# Tuning of the mean nearest-neighbour distance of BaZr2PbO6 (Amm2) by biaxial strain in the (001) plane

For BaZr2PbO6 (Amm2), the biaxial strain in the (001) plane giving a mean nearest-neighbour distance of 2.14 Å within 0.01 Å is located with PBEsol calculations in Quantum ESPRESSO 7.5. Calculations can be carried out only at -2.4, -1.2, 0, +1.2 and +2.4 %.

The first run, at 0 %, gives 2.17 Å.

It is known that stretching a crystal usually moves its atoms apart. With the current value too high, -2.4 % was therefore chosen next, and 2.14 Å was obtained.

The target of 2.14 Å is thus met within the tolerance, and the search is concluded after two runs.